We sought the pressure at which the change in volume per atom of NiAuSi4 (P4/mmm) reaches -2.46 % within 0.20 %, using PET-OMat-S calculations in UPET 0.3.1. Calculations are available only at the following settings: 1.5, 3, 4.5 and 6 GPa.

At 4.5 GPa, the calculation gives -3.82 %. As the result lies below the target and a single run does not indicate which way to proceed, we tried 1.5 GPa, which gives -1.30 %.

From a linear estimate based on the last two runs, the target should be reached near 2.9 GPa. The run at 3 GPa, the nearest available setting, gives -2.58 %. The result is within the tolerance, so no further runs were required.